Among 11 crystals that contain carbon, we look for a minimum direct gap of 3.14 eV, within 0.10 eV. Calculations with PBEsol in the unnamed plane-wave code test the candidates one after another. Below is the formation energy of each candidate, taken from earlier calculations.

| candidate | structure | formation energy (eV/atom) |
|---|---|---|
| HfSi4C5 | I-4m2 | −0.12 |
| Si13C | R3 | 0.05 |
| GeC | P3m1 | 0.36 |
| Be2C | antifluorite | −0.27 |
| Ga4C3 | R-3m | 0.50 |
| GeSe4C | C2/m | 0.38 |
| Si7SnC8 | Pm | −0.08 |
| K4ZrCO6 | Imm2 | −2.04 |
| AlInC3N6 | R3c | −0.22 |
| Ti3CO8 | R3m | −2.46 |
| SiSnC2 | P3m1 | 0.40 |

Earlier results for crystals that contain carbon show a trend. Those with a higher formation energy mostly have a smaller minimum direct gap. This guides the choice.

1. Candidate one is GeSe4C. Its calculated minimum direct gap is 0.64 eV.
2. That is too low. So a crystal with a lower formation energy comes next: K4ZrCO6, whose formation energy is −2.04 eV/atom. It gives 3.49 eV.
3. Too high. We move to a higher formation energy and pick Be2C (−0.27 eV/atom). The result is 4.12 eV.
4. The result for Be2C moved away from the target. The rule of thumb failed here. Formation energy is not all that counts. The search goes on. We need to bring the value down, so the next crystal should have a higher formation energy. We pick GeC (0.36 eV/atom) and get 3.14 eV.

It meets the tolerance. This crystal is the answer, found after four runs.